Among 9 crystals of space group P6/mmm that contain zinc, one with a longitudinal speed of sound of 4.164 km/s to within 0.020 km/s is sought. Candidates are calculated one after another, using PET-OMAD-S in UPET 0.3.1.

The table below lists the mean nearest-neighbour distance of each candidate, taken from earlier calculations.

```
candidate,mean nearest-neighbour distance (Å)
ZnBe5,2.19
SrZn3Cu2,2.64
LiZn2,2.55
YZn5,2.63
LaZn5,2.68
SrZn5,2.70
CaZn5,2.66
NaZn2,2.74
SrZn2Cu3,2.61
```

For crystals of space group P6/mmm that contain zinc, earlier results indicate that the longitudinal speed of sound is mostly lower where the mean nearest-neighbour distance is larger. This trend is used to select the next candidate. The first calculation, for SrZn2Cu3, gives 4.210 km/s. This is above the target, so a crystal with a larger mean nearest-neighbour distance is taken next: YZn5, with a mean nearest-neighbour distance of 2.63 Å. It gives 4.675 km/s. The value for YZn5 runs counter to the rule of thumb and moves away from the target. Factors other than the mean nearest-neighbour distance evidently contribute, and further candidates are examined. With the value too high, the next choice is SrZn5, whose mean nearest-neighbour distance of 2.70 Å is larger. The calculation gives 4.100 km/s. The last two results, taken on a straight line, reach the target at a mean nearest-neighbour distance of approximately 2.69 Å. The candidate closest to this value is LaZn5 (2.68 Å), for which the result is 4.175 km/s. This meets the target within the tolerance, and the crystal sought is thus identified.